I am searching for the share of N replaced by S that brings the lattice parameter b of SiGeN2O (P2_1) to 5.110 Å, within 0.020 Å. Each run is a CHGNet 0.3.0 calculation in the chgnet package. Runs are possible at 0, 8.33, 12.5 and 25 % and at no other setting.

First setting tried: 12.5 %. Result: 5.162 Å. Above target. One run is not enough to choose a direction, so next is 25 %, giving 5.354 Å. The last two runs, joined by a straight line, point to about 9.1 %. The closest I can take is 8.33 %, which gives 5.114 Å. This is within tolerance, so the search ends after three runs.

Below is each run I described above, listed in the order of running.

| share replaced (%) | b (Å) |
|---|---|
| 12.5 | 5.162 |
| 25 | 5.354 |
| 8.33 | 5.114 |